Question: at which pressure does the Fermi velocity of AlRu (CsCl type) reach 5.65 ×10⁵ m/s, within 0.02 ×10⁵ m/s? Calculations with PBE in CP2K 2026.2 are used to answer it. Only the settings 0, 3, 6 and 12 GPa are accessible to the calculations.

At 0 GPa, the first calculation yields 5.50 ×10⁵ m/s. Because the starting setting lies at the edge of the range and its result is too low, the remaining settings all lie on one side. Of these, 3 GPa is run next and yields 5.59 ×10⁵ m/s. A straight line through the last two runs reaches the target at about 5.0 GPa. The nearest available setting is 6 GPa, which gives 5.68 ×10⁵ m/s. The target of 5.65 ×10⁵ m/s lies between the results for 3 GPa and 6 GPa, two neighbouring settings, but neither result is within the tolerance. The search ends without a match. The closest result is 5.68 ×10⁵ m/s, from 6 GPa. A straight line between the two results reaches 5.65 ×10⁵ m/s at about 5.0 GPa.

All runs are collected in the following table in chronological order.

| pressure (GPa) | mean Fermi velocity (×10⁵ m/s) |
|---|---|
| 0 | 5.50 |
| 3 | 5.59 |
| 6 | 5.68 |